Here is how I looked for the biaxial strain in the (0001) plane that brings the minimum direct gap of Ba3SrNb2O9 (P6_3/mmc) to 3.30 eV, within 0.01 eV. All runs used PBEsol in VASP. Only 0, +1, +2 and +3 % are available as settings for these runs.

The run at 0 % came first, with 3.49 eV.
After the first result came back too high at an end of the range, the search could only go one way. +1 % was next in line and returned 3.44 eV.
A straight line through the last two runs reaches the target at about +3.8 %. The nearest setting available is +3 %, which gave 3.30 eV.
Since that falls inside the tolerance, no further runs were needed. In total it took three runs.